For 9 crystals that contain selenium, the question is which one reaches a formation energy of -1.46 eV/atom within 0.01 eV/atom. One candidate after another is calculated with MACE-MPA-0+D3(BJ), using MACE 0.3.16. Known from earlier calculations, the volume per atom of the candidates is as follows.

```
candidate          volume per atom (Å³)
In2Se3 (P6_1)                     28.45
In8Te2Se5S (Pm)                   31.23
BeCd3Se2S2 (Cmm2)                 23.43
Mg2AsPSe6 (R3)                    24.25
Hf2Se3S (P3m1)                    23.33
Bi4Se3S3 (C2/m)                   27.01
Ga8Se7S (Cm)                      24.24
InSb2Se4Br (C2/m)                 27.50
Cd4Pb2SeS5 (P3m1)                 29.00
```

For crystals that contain selenium, earlier results indicate that the formation energy is mostly higher where the volume per atom is larger. This trend guides the choice.

As a starting point, BeCd3Se2S2 is calculated, giving a formation energy of -0.67 eV/atom.

Because the last result is too high, Hf2Se3S is chosen next for its smaller volume per atom, 23.33 Å³. It yields -1.46 eV/atom.

This crystal is therefore the one sought, and the search ends.